**Matching a target surface energy within films with (10-10) faces**

Question: which of 12 films with (10-10) faces has a surface energy of 1.056 J/m², within 0.100 J/m²? The surface energy is calculated with PBEsol in GPAW 26.7.0, one candidate at a time. Each candidate's mean nearest-neighbour distance, taken from earlier calculations:

| candidate | crystal structure | film | mean nearest-neighbour distance (Å) |
|---|---|---|---|
| Fe2Si(10-10) | P-3m1 | 6.7 Å | 2.3447 |
| Hf2TiC3(10-10) | P-3m1 | 11.1 Å | 2.1469 |
| MoP(10-10) | NiAs type | 11.1 Å | 2.3890 |
| SiC(10-10) | NiAs type | 7.4 Å | 1.9862 |
| CsCdBr3(10-10) | P6_3/mmc | 13.2 Å | 2.9387 |
| Ti(10-10) | hcp | 10.1 Å | 2.8067 |
| Mg2ZnO3(10-10) | P-3m1 | 5.2 Å | 1.9697 |
| KSnAs(10-10) | P6_3mc | 7.1 Å | 2.8433 |
| Ta2NbN3(10-10) | P-62m | 9.0 Å | 2.0295 |
| AlP(10-10) | wurtzite | 16.7 Å | 2.3425 |
| Rb2LiRhCl6(10-10) | P-3m1 | 17.9 Å | 2.5566 |
| TiGaNi(10-10) | P-62m | 17.4 Å | 2.4630 |

Earlier results for films with (10-10) faces show that a larger mean nearest-neighbour distance mostly goes with a lower surface energy, which guides the choice. Starting with TiGaNi(10-10), the calculated surface energy is 2.410 J/m². This is too high. The next candidate should have a larger mean nearest-neighbour distance. KSnAs(10-10), at 2.8433 Å, gives 0.550 J/m². Linear estimate: a mean nearest-neighbour distance of about 2.7398 Å. Nearest remaining candidate Ti(10-10) (2.8067 Å), result 2.230 J/m². Outcome: none. By the search rule and the results so far, the mean nearest-neighbour distance should lie between 2.8067 Å and 2.8433 Å. No remaining candidate has a mean nearest-neighbour distance in that interval. The nearest value came from KSnAs(10-10) (0.550 J/m²).